Among 13 crystals that contain aluminium, we want one with an effective electron mass of 0.467 mₑ, give or take 0.040 mₑ. The calculations use LDA in CP2K and treat one candidate per run.

For each candidate, the minimum direct gap is already available from earlier calculations. The values are as follows.

```
candidate   structure  minimum direct gap (eV)
AlInO3            R3c                    2.450
Sc2AlGaSe6         R3                    1.156
Al2GaBP4         Pmm2                    0.671
Mg2AlAgSe4      I-42m                    1.583
Al2AsP            R3m                    2.219
AlAgSe2         I-42d                    1.050
ScAl2GaO6       P-3m1                    3.554
AlIn2N3         I-4m2                    0.610
AlGa6Sb7         Imm2                    0.311
ZnAlGaO4          R3m                    1.957
ScAlO3            R3c                    4.853
ScAlGaN3           Cm                    3.111
Sc2AlGaS6          R3                    1.759
```

Earlier results for crystals that contain aluminium show that those with a larger minimum direct gap mostly have a larger effective electron mass. This guides which candidate to try next.

Our first calculation, for ZnAlGaO4, gives an effective electron mass of 0.278 mₑ. The result is below the target. We move to a crystal with a larger minimum direct gap, Al2AsP at 2.219 eV, and obtain 0.323 mₑ. That is too low, so the next candidate has a larger minimum direct gap: AlInO3, with 2.450 eV. It gives 0.301 mₑ. Here the rule of thumb fails: the result for AlInO3 lies further from the target. The minimum direct gap is only part of the picture, and the search continues. Since the value is too low, we pick ScAlGaN3, whose minimum direct gap is larger at 3.111 eV. The calculation gives 0.293 mₑ. The result for ScAlGaN3 moved away from the target, against the rule of thumb, so the minimum direct gap is not all that counts. The search goes on. Since the value is too low, we pick ScAl2GaO6, whose minimum direct gap is larger at 3.554 eV. The calculation gives 0.464 mₑ. That settles it after five runs: this crystal is the one we were looking for.